For Al2Ga3InAs4P2 (P1), the question is which strain along [100] under uniaxial stress brings the transverse strain to -0.5 %, within 0.1 %. This is answered by calculations with PET-OMat-S in UPET. Runs are limited to -2, -1, +1 and +2 %, and no intermediate settings are available.

At -1 %, the starting point, the result is 0.3 %. Physically, a crystal that is stretched in one direction usually shrinks across it. As the value so far is too high, the next run was made with +1 %, which yields -0.2 %. The last two results define a straight line that meets the target at about +2.2 %. At +2 %, the nearest setting available, the value is -0.5 %. This lies within the tolerance, and the search is complete after three runs in total.